Tuning the effective hole mass of In2BrCl (single layer) by biaxial strain in its plane

Using r2SCAN in GPAW, we looked for the biaxial strain in its plane at which the effective hole mass of In2BrCl (single layer) comes to 0.61 mₑ, allowing a deviation of 0.01 mₑ. The available runs are restricted to 0, +1, +2 and +3 %, and intermediate settings were not computed.

We started at +1 %, which gives 0.67 mₑ.

This is too high, and since one run does not show which way to go, we made a second run at +2 %, which gives 0.63 mₑ.

Since the value moved toward the target without reaching it, we went on to +3 %, which yields 0.61 mₑ.

That is close enough to the target, 0.61 mₑ, and the search stops here after three runs.